We want the strain along [100] under uniaxial stress at which Zn2CdSe2S (Cm) has a uniaxial stress of −0.95 GPa, to within 0.10 GPa, and we find it with Stillinger-Weber calculations in LAMMPS. Only -1, -0.5, +0.5 and +1 % are available as settings for the runs.

The search opens at −0.5 %, with a result of −0.50 GPa.
The value so far is too high. Since more stretching needs more tensile stress, the next setting to try is −1 %, which gives −1.00 GPa.
That is within the tolerance, so the search ends here after two runs.
Interpolated between the runs, the precise point for −0.95 GPa lies near −0.950 %.